Search log for Ga2AsN (P-4m2): which share of Ga replaced by Al gives a mean nearest-neighbour distance of 2.144 Å, with a tolerance of 0.004 Å? Each point is a revPBE+D3(BJ) calculation in CP2K. Runs can be done at 0, 25, 50, 75 and 100 % only.

Run 1, at 50 %, comes out at 2.089 Å.

That is too low, and one run does not show which way to move, so a second run goes at 0 %. It gives 2.142 Å.

Close enough to 2.144 Å. Done after two runs.